Using LAK in VASP, we calculate the band gap of 13 crystals that contain nitrogen one by one until a value of 1.5 eV, within 0.2 eV, is found.

The mean nearest-neighbour distance of each candidate is known from earlier calculations and is listed in the following table.

```
candidate  structure  mean nearest-neighbour distance (Å)
MgSnN2           R3m                                2.055
ZrTi3NbN5       I4mm                                2.142
Ta2NbN3          P-6                                2.095
Al5BN6          P3m1                                1.806
Sr3BiN         Pm-3m                                2.861
BN          wurtzite                                1.568
NbN           I4_1md                                2.257
Al2GaB3N6       P3m1                                1.667
YScAlN3         P3m1                                2.234
TaN          WC type                                2.247
ZrNbCN           R3m                                2.279
InAlN2          P3m1                                1.961
Al3SbN4        P-43m                                1.982
```

Among crystals that contain nitrogen, a larger mean nearest-neighbour distance has mostly gone together with a smaller band gap in earlier results, and the choice of candidates is guided by this.

A first calculation for Ta2NbN3 yields 0.0 eV. The value falls short of the target, so we turn to a smaller mean nearest-neighbour distance and calculate Al5BN6 (1.806 Å), which yields 4.9 eV. A straight line through the last two results puts the target at a mean nearest-neighbour distance of about 2.007 Å. Of the crystals left, Al3SbN4 comes nearest, with 1.982 Å, and gives 0.0 eV. The last two results define a straight line that reaches the target at a mean nearest-neighbour distance of about 1.928 Å. The nearest candidate still available is InAlN2, with 1.961 Å, and its result is 1.6 eV. The search thus ends with this crystal, which meets the target within the tolerance.